### Biaxial strain in the (0001) plane as a handle on the maximum zone-centre phonon frequency without LO shift of LiCoO2 (R-3m)

The goal is a maximum zone-centre phonon frequency without LO shift of 585.44 cm⁻¹, within 1.00 cm⁻¹, for LiCoO2 (R-3m). The setting to adjust is the biaxial strain in the (0001) plane, and each run uses PET-OMAD-S in UPET 0.3.1. Runs can only be set up at the following settings: -1.5, -0.75, 0, +0.75 and +1.5 %.

The first run, at +0.75 %, gives 589.05 cm⁻¹. At this point the result is too high, but one run cannot show the direction. A second run at −0.75 % yields 596.91 cm⁻¹. Taking a straight line through the last two points, the target falls at about +1.44 %. Running at the nearest setting, +1.5 %, gives 583.02 cm⁻¹. Since 585.44 cm⁻¹ lies between the results for the adjacent settings +0.75 % and +1.5 %, and neither is within the tolerance, no available setting fits. The best we can report is +1.5 %, giving 583.02 cm⁻¹. Linear interpolation between the two suggests about +1.20 %.